We want the biaxial strain in the (001) plane at which the minimum direct gap of SnO2 (rutile) comes to 0.58 eV, give or take 0.01 eV. Calculations with PBEsol+D3 in SIESTA 5.4.2 should tell us. For this study, runs are limited to -3, -2, -1 and 0 %, with nothing in between.

The first run, at 0 %, gives 0.40 eV. The starting run used an end-of-range setting, and the result undershot. Only one side is left to try, so -1 % comes next, with a result of 0.49 eV. A straight line through the last two runs reaches the target at about -2.0 %. The nearest available setting is -2 %, which gives 0.58 eV. That result is within the tolerance, which wraps up the search after three runs.